From a set of 15 nitrogen interstitials, a crystal with a defect formation energy of 4.30 eV, allowing a deviation of 0.20 eV, is to be found. Each candidate is calculated individually in the unnamed plane-wave code at the PBEsol level.

Earlier calculations provide the maximum shift of a host atom for each candidate. These values are collected below.

| candidate | crystal structure | defect | max. shift of a host atom (Å) |
|---|---|---|---|
| Nb4CN2 | I-4m2 | N interstitial, cell of 36 atoms | 0.04 |
| Li2PNO2 | Cmc2_1 | N interstitial, cell of 49 atoms | 0.78 |
| Cu3Sn | P6_3/mmc | N interstitial, cell of 25 atoms | 0.28 |
| NiPdSi2 | Pmn2_1 | N interstitial, cell of 33 atoms | 0.76 |
| Y2Sc3N5 | R-3m | N interstitial, cell of 41 atoms | 0.63 |
| Mg3ZnSi4N8 | P1 | N interstitial, cell of 33 atoms | 0.73 |
| Fe | bcc | N interstitial, cell of 33 atoms | 0.33 |
| Pt2SiGe | P2_1/m | N interstitial, cell of 33 atoms | 0.47 |
| ZrHfTi2N4 | I-4m2 | N interstitial, cell of 33 atoms | 0.62 |
| Ru6WMo | P-6m2 | N interstitial, cell of 25 atoms | 0.13 |
| Ir3SnO8 | P2/m | N interstitial, cell of 25 atoms | 0.73 |
| ZrHfCN | P4/mmm | N interstitial, cell of 33 atoms | 0.22 |
| TaVC2 | P4/mmm | N interstitial, cell of 33 atoms | 0.37 |
| CrMoCN | P-6m2 | N interstitial, cell of 33 atoms | 0.52 |
| Ga3InN4 | P6_3mc | N interstitial, cell of 49 atoms | 0.74 |

In earlier results for nitrogen interstitials, the defect formation energy is mostly higher when the maximum shift of a host atom is larger. The selection of candidates is based on this.

For the N interstitial in Ir3SnO8, the first candidate, the calculated defect formation energy is 3.84 eV. This result is below the target, so a crystal with a larger maximum shift of a host atom is taken next: the N interstitial in Li2PNO2, whose maximum shift of a host atom is 0.78 Å. It gives 4.11 eV. With this result inside the tolerance, the crystal is identified as the one sought, after two runs.